The search concerns AlGaInP3 (P3m1): which biaxial strain in the (11-20) plane gives a minimum direct gap of 1.095 eV, within 0.010 eV? It is carried out with PBEsol in VASP 6.6.1. The available settings are limited to 0, +0.75, +1.5 and +2.25 %.

First, 0 % is tried, giving 1.140 eV. An extreme setting was used first and produced a result above the target. Only one side of the range is left to search. +1.5 % gave 1.007 eV. A linear estimate from the last two runs puts the target near +0.51 %. The closest setting available is +0.75 %, which gives 1.102 eV. This result lies within the tolerance, so no further runs are needed. Total: three runs.